Crystals that contain titanium with a prescribed Young's modulus

Among 14 crystals that contain titanium, the one sought has a Young's modulus of 218.03 GPa, allowing 10.00 GPa. Its Young's modulus is obtained candidate by candidate with PET-OMat-S in UPET 0.3.1. Known values of the formation energy from earlier calculations are collected for all candidates here.

| candidate | structure | formation energy (eV/atom) |
|---|---|---|
| Hf2TiMoN4 | I4/mmm | −1.3994 |
| TiTaAl2Co4 | P4/mmm | −0.4601 |
| Ti2PI | P-6m2 | −0.6842 |
| TiNiGePb | Pmn2_1 | −0.2113 |
| TiWN | I4_1md | −0.7545 |
| Ti4CN3 | I4/mmm | −1.5796 |
| ZrTi3Si2Ge2 | Pm | −0.6975 |
| TiTaAg2 | P2/m | 0.2226 |
| TiV3Mn8 | P-4m2 | −0.1737 |
| TiTa2CN2 | P-6m2 | −1.0202 |
| TiIn2CoN4 | P-6m2 | −0.1052 |
| Ti2Si3C5 | P3m1 | −0.1660 |
| TiCuAg | P3m1 | 0.0920 |
| Hf3Ti2N5 | Immm | −1.7848 |

Among crystals that contain titanium, a higher formation energy has mostly gone with a lower Young's modulus in earlier results, and the search uses this to choose. TiTa2CN2 comes first. Its Young's modulus is 431.88 GPa. With the result too high, TiCuAg is chosen for its higher formation energy of 0.0920 eV/atom. It returns 87.94 GPa. From a linear estimate the target lies near a formation energy of −0.3287 eV/atom. Among the candidates left, TiNiGePb at −0.2113 eV/atom is closest. It returns 75.91 GPa. The result for TiNiGePb moved away from the target, against the rule of thumb, so the formation energy is not all that counts. With the result too low, TiWN is chosen for its lower formation energy of −0.7545 eV/atom. It returns 218.02 GPa. The search ends here, since this crystal meets the target of 218.03 GPa.